### Searching crystals of space group I-4 for a crystal of given maximum zone-centre phonon frequency without LO shift

Among 9 crystals of space group I-4, find one with a maximum zone-centre phonon frequency without LO shift of 716 cm⁻¹ (tolerance 20 cm⁻¹). Calculations: MACE-MPA-0 in MACE, one candidate per run. Each candidate's volume per atom, from earlier calculations:

| candidate | volume per atom (Å³) |
|---|---|
| CaCu2GeSe4 | 25.133 |
| GaCuBSe4 | 21.044 |
| CaCu2PbSe4 | 27.575 |
| Zn2GaPN4 | 10.911 |
| SiSnSe4 | 30.335 |
| MgAg2SiSe4 | 25.870 |
| MgZnSi2Sb4 | 29.720 |
| MgZnPb2Sb4 | 34.859 |
| CaCu2SnSe4 | 26.548 |

Earlier results for crystals of space group I-4 show that a larger volume per atom mostly goes with a lower maximum zone-centre phonon frequency without LO shift, which guides the choice here.

SiSnSe4 goes first and gives a maximum zone-centre phonon frequency without LO shift of 371 cm⁻¹. As the value fell short of the target, GaCuBSe4, whose volume per atom is smaller at 21.044 Å³, was calculated next and gave 489 cm⁻¹. Too low. A smaller volume per atom should help, so the next candidate is Zn2GaPN4, with a volume per atom of 10.911 Å³. It gives 830 cm⁻¹. Result: nothing found. To reach 716 cm⁻¹, the crystal would need a volume per atom in the range 10.911 Å³ to 21.044 Å³, judging by the runs so far and the search rule. None of the candidates not yet tried lies there. The closest was Zn2GaPN4, with 830 cm⁻¹.